**Picking one of the crystals of the Cu3Au type by its shear modulus**

Goal: find, among 8 crystals of the Cu3Au type, one with a shear modulus of 18 GPa (±3 GPa). Each candidate is calculated in turn with PBEsol in GPAW.

Earlier calculations give the mean nearest-neighbour distance of each candidate:

```
candidate  mean nearest-neighbour distance (Å)
YIn3                                    3.2197
Al3Co                                   2.6642
Li3Au                                   2.7923
Al3Rh                                   2.7236
FeRu3                                   2.6181
Al3Ir                                   2.7210
ScIn3                                   3.1390
FeCo3                                   2.4739
```

Among crystals of the Cu3Au type, those with a larger mean nearest-neighbour distance have mostly had a lower shear modulus in earlier results. That guides which candidate to try. First up: Al3Ir, giving 66 GPa. Since the value is too high, the next candidate is Li3Au, whose mean nearest-neighbour distance is larger (2.7923 Å). Result: 17 GPa. So this one matches 18 GPa, and the search ends here.